The question for ZnCu2SnSe3S (Cm) is this: at which biaxial strain in the (001) plane does its mean nearest-neighbour distance come to 2.3546 Å, within 0.0009 Å? Calculations with PBEsol in VASP 6.6.1 will tell us. The only settings at which we can run the calculation are 0, +1, +2 and +3 %.

Our first run is made at 0 % and returns 2.3432 Å. We know that stretching a crystal usually moves its atoms apart. With the current value too low, this points us toward +2 %, and the run there gives 2.3546 Å. This meets the target of 2.3546 Å within the tolerance, which brings the search to an end.